The transverse strain of Al4Ga2As3N3 (P3m1) depends on the strain along [1-100] under uniaxial stress. We look for the strain along [1-100] under uniaxial stress that gives 0.44 %, within 0.05 %. For this we run PBEsol calculations in VASP 6.6.1. The calculations can be done only at -1.6, -0.8, +0.8 and +1.6 %.

We begin with -0.8 %. This gives 0.24 %.
So far the result is too low. Since a crystal that is stretched in one direction usually shrinks across it, we move to -1.6 %. The result is 0.47 %.
The tolerance is met. The search took two runs in total.